The task is to find the share of Si replaced by Sb at which the lattice parameter a of Si2GeN4 (Pm) reaches 7.877 Å, within 0.009 Å. Calculations with PBE in VASP answer it. Only 0, 8.33, 12.5 and 25 % can be used. Other settings are not available for runs.

A first calculation at 25 % gives 8.458 Å. Run one sat at the edge of the available settings. It came out too high. The remaining candidates all lie on one side. Next is 8.33 %. Its value is 7.850 Å. The target falls between the values at 8.33 % and 25 %. The next run goes in between, at 12.5 %. The result is 7.872 Å. That is close enough to 7.877 Å. No further runs are needed. Exactly 7.877 Å would lie at about 12.61 %. This follows from interpolation between the runs.